The aim was to find the strain along [0001] under uniaxial stress at which the transverse strain of CdHgTeSe (R3m) reached -0.17 % within 0.03 %. This was determined from LDA calculations in CP2K 2026.2. The grid of settings comprised -1, -0.5, +0.5 and +1 % only.

The search began at -0.5 %, where the value was 0.16 %. The result was too high. It is known that a crystal that is stretched in one direction usually shrinks across it. The search therefore moved to +0.5 %, and this run gave -0.15 %. This was within the tolerance, and the search ended.